Among 12 crystals that contain gallium, we look for one with an electronic permittivity of 8.67, within 0.20. The electronic permittivity is calculated with r2SCAN in the unnamed code for one candidate after another. The crystal structures used here had been relaxed beforehand with PBEsol. The minimum direct gap of each candidate is known from earlier calculations and is listed below.

```
candidate   structure  minimum direct gap (eV)
GaAlN2         Pmc2_1                    3.544
MgScGaSnN4         Pm                    1.684
ScGa2InN4        P3m1                    1.514
GaAlN2           P3m1                    3.214
GaAlAs2        Pmc2_1                    1.500
ScAlGaN3         P3m1                    3.056
Ga6AsP5          P3m1                    1.704
AgGaS2          I-42d                    1.508
ScAl2Ga3N6       P3m1                    3.118
Y3ScGa2N6          Cm                    2.170
Ga6PN5           P31m                    1.771
GaN          wurtzite                    2.348
```

Among crystals that contain gallium, a larger minimum direct gap has mostly gone together with a lower electronic permittivity in earlier results, and this guides our choice.

Our first candidate, ScAl2Ga3N6, has an electronic permittivity of 5.20. The value lies below the target. Moving to a smaller minimum direct gap, we calculate ScGa2InN4, whose minimum direct gap is 1.514 eV, and get 6.11. This is too low, so we turn to a crystal with a smaller minimum direct gap: GaAlAs2, whose minimum direct gap is 1.500 eV. It gives 9.50. Too high, then, and so the next candidate should have a larger minimum direct gap. We take AgGaS2 (1.508 eV) and find 6.44. After four runs, the search ends without a match. Taken together, the results so far and the rule that guided the search place the wanted crystal at a minimum direct gap between 1.500 eV and 1.508 eV, yet none of the untried candidates falls in that range. The closest result was that of GaAlAs2, at 9.50.